Calculations with PBE in CP2K are made for one candidate after another, to find which of 10 crystals that contain tin has a bulk modulus of 52.9 GPa within 3.0 GPa.

The table below lists the mean nearest-neighbour distance for each candidate, taken from earlier calculations.

```json
[
  {"candidate": "SnPb3S4", "structure": "P4/mmm", "mean nearest-neighbour distance (Å)": 2.9811},
  {"candidate": "Sc3SnB", "structure": "Pm-3m", "mean nearest-neighbour distance (Å)": 2.5215},
  {"candidate": "SnPb3Se4", "structure": "P4/mmm", "mean nearest-neighbour distance (Å)": 3.0817},
  {"candidate": "Si5Ge6Sn", "structure": "C2", "mean nearest-neighbour distance (Å)": 2.4465},
  {"candidate": "CuPd3Sn2", "structure": "Immm", "mean nearest-neighbour distance (Å)": 2.7171},
  {"candidate": "HfSiGeSnO8", "structure": "Pmmm", "mean nearest-neighbour distance (Å)": 1.9512},
  {"candidate": "Si7Sn", "structure": "P-43m", "mean nearest-neighbour distance (Å)": 2.4127},
  {"candidate": "TiSi2Ge4Sn", "structure": "P-42m", "mean nearest-neighbour distance (Å)": 2.4826},
  {"candidate": "SnPb3Te4", "structure": "P4/mmm", "mean nearest-neighbour distance (Å)": 3.2587},
  {"candidate": "SrSnO3", "structure": "cubic perovskite", "mean nearest-neighbour distance (Å)": 2.2415}
]
```

Among crystals that contain tin, a larger mean nearest-neighbour distance has in earlier results mostly gone with a lower bulk modulus. The search makes use of this. The first candidate is SnPb3Se4, whose bulk modulus comes out as 46.9 GPa. This is too low, so a crystal with a smaller mean nearest-neighbour distance is taken next: SnPb3S4, whose mean nearest-neighbour distance is 2.9811 Å. It gives 51.5 GPa. This crystal is the one sought, and the search ends here.